**Target density: a search over crystals of four elements**

Which of 10 crystals of four elements has a density of 1.893 g/cm³, within 0.100 g/cm³? We compute the density one candidate at a time with PBEsol in ABINIT.

Each candidate with its known mean atomic mass:

| candidate | structure | mean atomic mass (u) |
|---|---|---|
| BaZr2PbO6 | Pmm2 | 62.30 |
| ScHfNi4Si4 | Cmmm | 57.06 |
| ZnAu2GeTe4 | I-4 | 130.29 |
| GaIn2Sb2As | P3m1 | 102.97 |
| K2AuBiI6 | Fm-3m | 124.55 |
| BaSrTi2O6 | R3m | 41.67 |
| K2GeSnO4 | C2 | 41.69 |
| LiH2ClO | Cmcm | 12.08 |
| Li2TiGeO5 | P4/nmm | 23.82 |
| Si2GeSnO8 | Immm | 31.29 |

Among crystals of four elements, a higher mean atomic mass has mostly gone with a higher density in earlier results. The choice follows this. The first candidate is Si2GeSnO8, with a density of 5.596 g/cm³. Too high. Next is LiH2ClO, with the lower mean atomic mass of 12.08 u, giving 1.862 g/cm³. The result is within tolerance, so this is the crystal sought, and the search ends after two runs.